Goal: find the strain along [010] under uniaxial stress at which the uniaxial stress of TiSi2O6 (C2) is 1.145 GPa, give or take 0.100 GPa. The calculations are done with r2SCAN in VASP. Only a fixed set of settings is available for runs, namely -2, -1, +1 and +2 %.

At +1 %, the first calculation gives 0.521 GPa. Given that more stretching needs more tensile stress, and with the last value too low, the search moves on to +2 %. That run gives 1.109 GPa. With that, the result is inside the tolerance and no further runs are needed.